### Going through crystals of three elements to match a Young's modulus

We're looking through 16 crystals of three elements for a Young's modulus of 109.39 GPa, with a tolerance of 6.00 GPa. The Young's modulus of each candidate is calculated with SevenNet-0 in SevenNet 0.13.0 as we go.

Earlier calculations have the mean nearest-neighbour distance for all the candidates, listed below.

```
candidate         structure  mean nearest-neighbour distance (Å)
In2Pd3Bi2              C2/m                                2.800
MnCdSe2               I-42d                                2.593
LiPd2Bi               Pm-3m                                2.711
YFePt4                P-6m2                                2.703
HfNbCl6               Fm-3m                                2.445
Sc2Zn2O5           P6_3/mmc                                2.020
TaNb3O8                Pmmm                                2.027
NiIrSi2                Pmm2                                2.379
PtIrSi2              P2_1/m                                2.432
Al2In3As5                Cm                                2.556
ScAl3O6                 R-3                                1.902
KMnF3      cubic perovskite                                2.308
RbMgF3     cubic perovskite                                2.236
In2Ni3Ag               I4mm                                2.550
ScTiCo4               F-43m                                2.519
Mg4Cd3O7               Imm2                                2.048
```

Because earlier results for crystals of three elements show a larger mean nearest-neighbour distance mostly paired with a lower Young's modulus, the mean nearest-neighbour distance guides which candidate to try. The first candidate is In2Ni3Ag, and it gives 56.88 GPa. Below the target. Next is KMnF3, whose mean nearest-neighbour distance is smaller at 2.308 Å, giving 68.55 GPa. The result lies below the target. The next candidate therefore has a smaller mean nearest-neighbour distance, namely Mg4Cd3O7 at 2.048 Å, and gives 89.75 GPa. This undershoots. The search turns to ScAl3O6, whose mean nearest-neighbour distance is smaller at 1.902 Å. The result is 272.45 GPa. Taking a straight line through the last two results, the target lands at a mean nearest-neighbour distance near 2.032 Å, so we try TaNb3O8, at 2.027 Å, and get 186.39 GPa. Between 2.027 Å and 2.048 Å: that's the mean nearest-neighbour distance the wanted crystal should have, judging by the results and the rule we followed. Unfortunately, none of the untried candidates has a mean nearest-neighbour distance in that interval, so there's nothing left to pick. Of the five runs we made, the one that got nearest was for Mg4Cd3O7, at 89.75 GPa.